This experiment determines, with PBEsol in Quantum ESPRESSO, the share of Sr replaced by Ca at which SrSe (rock salt) has an electronic permittivity within 0.020 of 5.513. The available settings are limited to 0, 25, 75 and 100 %, and each run uses one of these.

Run 1, at 0 %, gives 5.405. Since the result at the extreme setting was already too low, the search continues on the one remaining side with 75 %, which gives 5.747. The last two runs, joined by a straight line, place the target at about 24 %. At 25 %, the nearest setting available, the result is 5.523. With this result inside the tolerance, the search is concluded.